We ask at which biaxial strain in the (111) plane the density of Mg2OsH6 (Fm-3m) reaches 5.568 g/cm³, within 0.020 g/cm³, and answer this with PET-OMat-S calculations in UPET. It should be kept in mind that the calculations were restricted to -1.5, 0, +1.5 and +3 %.

The first run, at 0 %, gives 5.460 g/cm³.

The current value is too low, and the physics offers a clear guide here: stretching a crystal usually lowers its density. Following this, the search turns to -1.5 %, where the value is 5.581 g/cm³. This meets the target of 5.568 g/cm³ within the tolerance, which concludes the search after two runs.